## Which of the crystals with the half-Heusler structure has the wanted lattice parameter a

Among 9 crystals with the half-Heusler structure, one with a lattice parameter a of 5.6102 Å, within 0.0300 Å, is sought. Calculations with LAK in VASP are run one candidate at a time. All candidates have a known mean atomic mass. The table gives these values.

<table>
<tr><th>candidate</th><th>mean atomic mass (u)</th></tr>
<tr><td>CaHF</td><td>20</td></tr>
<tr><td>LiAlSi</td><td>21</td></tr>
<tr><td>HfNiGe</td><td>103</td></tr>
<tr><td>ZrAlAu</td><td>105</td></tr>
<tr><td>TaNiSi</td><td>89</td></tr>
<tr><td>TaRuP</td><td>104</td></tr>
<tr><td>HfAlAu</td><td>134</td></tr>
<tr><td>TiAlAu</td><td>91</td></tr>
<tr><td>MgAuN</td><td>78</td></tr>
</table>

Earlier results for crystals with the half-Heusler structure show a trend. Those with a higher mean atomic mass mostly have a larger lattice parameter a. We use this to guide the choice.

1. HfNiGe is the first candidate. It gives 5.8805 Å.
2. Since the value is too high, we move to a lower mean atomic mass. The candidate is TaNiSi (89 u), which gives 5.6850 Å.
3. Joining the last two results by a straight line points to a mean atomic mass near 84 u. MgAuN is nearest among those left, with 78 u, and gives 5.6034 Å.

The value fits the target within the tolerance. The search ends after three runs.